For Ba2ZrTiO6 (P4/mmm) we set out to find the biaxial strain in the (100) plane at which its maximum zone-centre phonon frequency without LO shift reaches 660 cm⁻¹, within 2 cm⁻¹, by calculation with PET-MAD-S 1.6 in UPET. Our runs are restricted to -0.5, 0, +0.5 and +1 %, which means any answer must come from among these points.

The search opened with a run at 0 %, which gave 688 cm⁻¹. Since the value was above the target and one run alone gave no indication of direction, we tried −0.5 % next and obtained 704 cm⁻¹. Following a straight line through the previous two results, we expected to meet the target at about +0.88 %. The closest available setting, +1 %, gave 659 cm⁻¹. This lies within the tolerance, so the search ended here after three runs.

The runs discussed in this report are summarised below, arranged in the order in which they were performed.

| strain (%) | max. phonon at Γ, no LO shift (cm⁻¹) |
|---|---|
| 0 | 688 |
| −0.5 | 704 |
| 1 | 659 |